Which of 11 crystals of space group P-3m1 has a maximum zone-centre phonon frequency without LO shift of 333.8 cm⁻¹, within 20.0 cm⁻¹, was determined by calculating the maximum zone-centre phonon frequency without LO shift of the candidates one by one with MACE-MPA-0 in MACE.

Earlier calculations provide the mean nearest-neighbour distance for every candidate. These values are given below.

```
candidate	mean nearest-neighbour distance (Å)
TaMoC2	2.233
Cd6SeS5	2.766
HfTa2C3	2.249
CuAu3Sn4	2.766
LaSc2BiO6	2.144
ReW2O9	1.907
FePtSe2	2.572
ZnSnPb4Te6	3.166
Cs2GaAgCl6	2.698
YNbBe2Si2	2.381
Ba2MgO3	2.553
```

Among crystals of space group P-3m1, a larger mean nearest-neighbour distance has been found in earlier results to go mostly with a lower maximum zone-centre phonon frequency without LO shift, and the selection was guided accordingly.

For FePtSe2, the first candidate, the maximum zone-centre phonon frequency without LO shift was calculated as 161.1 cm⁻¹.

This result is too low, so a crystal with a smaller mean nearest-neighbour distance was chosen next: YNbBe2Si2, whose mean nearest-neighbour distance is 2.381 Å. It gave 620.7 cm⁻¹.

Fitting a straight line to the last two results pointed to a mean nearest-neighbour distance of about 2.500 Å. Next was Ba2MgO3, with 2.553 Å, the nearest available. Result: 436.8 cm⁻¹.

The search did not yield the wanted crystal. According to the rule followed and the results collected, its mean nearest-neighbour distance should lie between 2.553 Å and 2.572 Å. No candidate that remains untried has a mean nearest-neighbour distance in this interval. The closest result was obtained for Ba2MgO3, for which 436.8 cm⁻¹ was computed.